**Tuning the mean nearest-neighbour distance of MgZn3O4 (P3m1) by varying the biaxial strain in the (0001) plane**

A value of the biaxial strain in the (0001) plane is looked for at which the mean nearest-neighbour distance of MgZn3O4 (P3m1) lies within 0.0020 Å of 1.9676 Å. The calculations are done in VASP with PBEsol. For this question, the settings at which runs can be carried out are -3.6, -2.4, -1.2 and 0 %, and no others.

A value of 1.9728 Å is found in the first run, which is made at 0 %. So far the result is too high. It is known that stretching a crystal usually moves its atoms apart. Accordingly, -2.4 % is tried next, and 1.9566 Å is obtained.

If a straight line is drawn through the last two results, the target is reached at about -0.8 %. The run is made at the nearest available setting, -1.2 %, and gives 1.9645 Å. The target of 1.9676 Å lies between the results for the neighbouring settings -1.2 % and 0 %, but neither result is within the tolerance. No setting meets the target. The closest is -1.2 %, with 1.9645 Å. A straight line between the two results reaches the target at about -0.8 %.